Among 10 crystals that contain germanium, we searched for one with an effective electron mass of 0.78 mₑ, within 0.02 mₑ, calculating one candidate at a time with SIESTA at the AM05 level. Structural relaxation preceded these calculations and was done with PBE. From earlier calculations, the minimum direct gap is available for all candidates. These values are listed below.

\begin{tabular}{lrr}
\hline
candidate & structure & minimum direct gap (eV) \\
\hline
ZrHfGe2O8 & I-4 & 3.81 \\
ZrHfGe2O8 & C2/m & 1.18 \\
NbInGe2O6 & Amm2 & 2.65 \\
Zn3GeO4 & P3m1 & 1.08 \\
Cs2GePbI6 & P4/mmm & 0.85 \\
Mg2ZnGeO4 & P4mm & 1.73 \\
HfGe2SnO8 & I-4 & 1.94 \\
SiGe3O8 & Cmmm & 1.63 \\
Ge2Sn2Te3Se & Cm & 0.48 \\
Si9Ge & R3m & 1.29 \\
\hline
\end{tabular}

Among crystals that contain germanium, a larger minimum direct gap has mostly gone with a larger effective electron mass in earlier results, and the choice of candidates is guided by this.

Calculated first, Si9Ge has an effective electron mass of 0.27 mₑ. With the result below the target, we turned to ZrHfGe2O8 (I-4), whose minimum direct gap of 3.81 eV is larger, and found 0.78 mₑ. As this value agrees with 0.78 mₑ within the tolerance, this is the crystal sought, and the search ends here.